Calculations with WC in SIESTA are used to find the biaxial strain in the (001) plane at which the in-plane stress of Y3ZnTlP4 (P-43m) comes to 0.8 GPa, allowing a deviation of 0.1 GPa. It should be understood that results can be obtained solely at -1.6, -0.8, +0.8 and +1.6 %.

At -1.6 %, the starting point, the result is -1.0 GPa.

The next run uses -0.8 % and gives -0.5 GPa. This setting was chosen because the value so far was too low, and more stretching needs more tensile stress.

On a linear estimate from the preceding two runs, the target should be met near +1.28 %. The next run is at +1.6 %, the nearest setting available, and gives 1.0 GPa.

With the target between the values found at -0.8 % and +1.6 %, the search continues at +0.8 %, which gives 0.5 GPa.

Although the target of 0.8 GPa is enclosed by the results for +0.8 % and +1.6 %, two neighbouring settings, both miss the tolerance. The best available setting is therefore +1.6 %, with 1.0 GPa. By linear interpolation, the target would be reached at about +1.28 %.